The task is set for CdHg4Te5 (I-4m2). At which biaxial strain in the (100) plane does its volume per atom come to 36.2 Å³, within 0.1 Å³? Calculations with PBE in SIESTA are used to answer this. Calculations can be carried out at -1.5, -0.75, 0, +0.75 and +1.5 %, and at no other settings.

The first run is made at 0 %. It gives 35.6 Å³.

The present value is too low. The side to search is set by a known relation: stretching a crystal usually gives it more volume. Accordingly +1.5 % is used. It yields 36.2 Å³.

The tolerance is met, so no further runs are needed.